Search among crystals that contain indium for a given transverse speed of sound

Sought: a crystal, out of 9 crystals that contain indium, whose transverse speed of sound is within 0.08 km/s of 2.90 km/s. Method: PET-OMat-S+D3(BJ). Program: UPET. One candidate per run. The mean atomic mass of each candidate is already known:

| candidate | structure | mean atomic mass (u) |
|---|---|---|
| ScIn2N3 | Cmc2_1 | 52.77 |
| Sc2GaIn2N5 | Cm | 45.93 |
| LaSc6InN8 | C2/m | 39.72 |
| Ga4InAs5 | I-4 | 76.83 |
| CsInP2S6 | Imm2 | 50.20 |
| Ga3InSb4 | P-4m2 | 101.38 |
| Al3In2AsP4 | R3m | 50.94 |
| GaInBiAs | R3m | 117.11 |
| InAlSb2 | P-4m2 | 96.33 |

The selection uses a trend seen in earlier results for crystals that contain indium: a higher mean atomic mass mostly comes with a lower transverse speed of sound. Starting with GaInBiAs gives 1.87 km/s. Since the result falls short of the target, the search turns to InAlSb2, whose mean atomic mass is lower, at 96.33 u. Its result is 2.07 km/s. Too low. Moving to a lower mean atomic mass, Ga4InAs5 (76.83 u) is calculated next and gives 2.51 km/s. From the last two results, a linear estimate places the target at a mean atomic mass of about 59.55 u. The candidate nearest to this is ScIn2N3, with a mean atomic mass of 52.77 u. It gives 2.89 km/s. This is within the tolerance of the target, so this crystal is the one sought.